We want the biaxial strain in the (001) plane at which Hf2TiNbO8 (Cmmm) has a mean nearest-neighbour distance of 2.0567 Å, give or take 0.0008 Å, and find it with MACE-MPA-0 in MACE. The runs are restricted to 0, +0.8, +1.6 and +2.4 %. No other settings can be used.

The search begins with a run at 0 %, giving 2.0444 Å. The value so far is too low. Since stretching a crystal usually moves its atoms apart, the next run moves to +1.6 %, which gives 2.0563 Å. That is within the tolerance, and the search is complete.